A crystal with a given Debye temperature among crystals that contain lead

We search 15 crystals that contain lead for a Debye temperature of 141.83 K, within 10.00 K. Each candidate is calculated in turn with MACE-MPA-0 in MACE.

The mean atomic mass of each candidate is already known. It is listed below.

| candidate | mean atomic mass (u) |
|---|---|
| SnPbP2 (P2/c) | 97 |
| Si2GeSnPbC3 (Pm) | 61 |
| Si3GePb2C6 (P31m) | 54 |
| TiTaPb2O6 (P4/mmm) | 74 |
| TaPb2BiO6 (Pmna) | 90 |
| Si4Ge3Pb4C5 (Pm) | 76 |
| Ge2Pb2Te3Se (Pmmm) | 128 |
| LiInPb2O6 (P-31m) | 63 |
| ZnCu2PbTe4 (Aem2) | 114 |
| AlAg6Pb (Pmm2) | 110 |
| SrTi2PbO6 (Amm2) | 49 |
| SiGePbC (P3m1) | 80 |
| HfRuPb2O6 (Fm-3m) | 79 |
| CaTi2PbO6 (Pmm2) | 44 |
| Rh3Pb2Te2 (R-3m) | 140 |

The choice is guided by earlier results for crystals that contain lead. In these, the Debye temperature is mostly lower where the mean atomic mass is higher.

We start with Si4Ge3Pb4C5, which gives 234.86 K. This is too high. A crystal with a higher mean atomic mass is next: SnPbP2, with 97 u. It gives 143.01 K. This crystal is the one that was looked for.